At which pressure would the minimum direct gap of AsF5 (I4/m) come to 4.506 eV, within 0.004 eV? This was determined by r2SCAN+D3(BJ) calculations in VASP. The crystal structures had been relaxed with PBE+D3(BJ) before these calculations. The set of settings at which runs could be made was restricted to 0, 0.5, 1, 1.5 and 2 GPa.

The search began at 0 GPa, which gave 4.469 eV. The first run sat at one end of the range of settings and fell short of the target. With settings left on one side only, 1 GPa was chosen next. It gave 4.508 eV. With the result within the tolerance around the target of 4.506 eV, the search was complete after two runs. The runs, interpolated, gave about 0.949 GPa as the setting for exactly 4.506 eV.